At which pressure does the lattice parameter c of Al2Ni5Pt (R-3m) reach 20.11 Å, within 0.01 Å? Calculations with EAM in LAMMPS 22 Jul 2025 answer this. We can compute the crystal only at 0, 2, 4 and 6 GPa.

The search opens at 0 GPa with a result of 20.20 Å. So far the result is too high, and physics points the way: pressure usually shortens the lattice parameters. The search therefore tries 2 GPa and obtains 20.11 Å. The value falls inside the tolerance around the target, which ends the search after two runs.